We look for the biaxial strain in the (001) plane at which the mean nearest-neighbour distance of LiHO (P4/nmm) reaches 1.2914 Å within 0.0005 Å, and answer this with PBE+D3(BJ) calculations in VASP 6.6.1. Calculations are possible at -1, 0, +1 and +2 % and at no intermediate or further settings.

The first run, at 0 %, gives 1.2947 Å.

The current result is too high. It is known that stretching a crystal usually moves its atoms apart. The search accordingly steps to -1 %, where the value becomes 1.2916 Å.

The result meets the target within the tolerance, and the search stops after two runs.